**Matching a desired lattice parameter a within crystals of space group Im-3m that contain oxygen**

The aim is to identify, from 11 crystals of space group Im-3m that contain oxygen, a crystal whose lattice parameter a equals 7.3490 Å with a tolerance of 0.0800 Å. Candidates are calculated one after another with PBEsol in VASP 6.6.1.

For each candidate, the mean atomic mass is available in advance and is shown below.

```
candidate    mean atomic mass (u)
Ca12SiSn3O4                  46.5
LaY3Al4O12                   35.3
Ba4Hf3NbO12                  68.5
Ca12Si3SnO4                  37.4
La3Al4BiO12                  46.3
La3YFe4O12                   46.1
Ba4Zr3HfO12                  59.7
Ba4ZrHf3O12                  68.4
La3YTi4O12                   44.5
Ba4Zr3TiO12                  53.1
LaSc3Al4O12                  28.7
```

Among crystals of space group Im-3m that contain oxygen, previous calculations show that a higher mean atomic mass generally accompanies a larger lattice parameter a. The selection is informed by this correlation.

Ca12SiSn3O4 is calculated first and gives 9.5005 Å.

As this exceeds the target, a crystal with a lower mean atomic mass is chosen next: LaSc3Al4O12, with 28.7 u, which gives 7.3049 Å.

As this matches the target within the tolerance, the crystal sought has been found and the search terminates.